Progress report: share of Hf replaced by Sn and the lattice parameter a of Hf3GeO8 (P-4m2)

The aim of this search is the share of Hf replaced by Sn that brings the lattice parameter a of Hf3GeO8 (P-4m2) to 6.125 Å within 0.005 Å. All runs use PBEsol in VASP 6.6.1. My runs are restricted to 0, 33.3, 66.7 and 100 %.

My first calculation was at 33.3 %. The result is 6.115 Å.

This is too low. One run does not tell me which direction to go, so I made a second run at 0 %, which gives 6.142 Å.

The results for 0 % and 33.3 %, two neighbouring settings, bracket the target of 6.125 Å, but both are outside the tolerance, so the search ends without a match. My closest result is 6.115 Å, for 33.3 %. A straight line between the two results meets the target at about 21 %.